Using GPAW with r2SCAN, several runs were made to find the pressure at which GeSnTeS (P4/mmm) has a mean nearest-neighbour distance of 2.85 Å, allowing a difference of 0.01 Å. It should be kept in mind that runs are possible only at 0, 2, 4 and 8 GPa.

At 0 GPa, the first calculation gives 2.91 Å.

At this stage the value is too high. Since pressure usually brings the atoms closer together, the search moved to 4 GPa, and the calculation there gave 2.85 Å.

Since this lies within the tolerance, no further runs are needed.